The question is at which pressure the density of B2AsN (P-4m2) reaches 4.79 g/cm³, within 0.01 g/cm³. Calculations with r2SCAN in VASP provide the answer. Only the settings 0, 3, 6 and 9 GPa can be examined, as the runs are restricted to these values.

Starting at 6 GPa, the calculation gives 4.93 g/cm³. It is known that pressure raises the density. As the result so far was too high, the search continued with 3 GPa, yielding 4.86 g/cm³. A linear estimate based on the two most recent runs places the target near 0.0 GPa, so the next calculation is made at 0 GPa, the closest available setting. It yields 4.79 g/cm³. That result falls within the tolerance, which brought the search to an end.